Finding the thickness of a film with (110) faces at which GaN (zinc blende) reaches a given mean nearest-neighbour distance

At what thickness of a film with (110) faces does the mean nearest-neighbour distance of GaN (zinc blende) reach 1.902 Å, within 0.001 Å? To be settled by PBEsol calculations in Quantum ESPRESSO. Possible settings for the runs: 6.4, 7.9, 9.5 and 11.1 Å only.

Starting at 6.4 Å gives 1.886 Å. A value below the target at the end of the range leaves only one direction open. The run with 9.5 Å comes next and gives 1.904 Å. Since 6.4 Å and 9.5 Å bracket the target, tried 7.9 Å, which lies between them. It gives 1.902 Å. Inside the tolerance, so search finished. Total: three runs.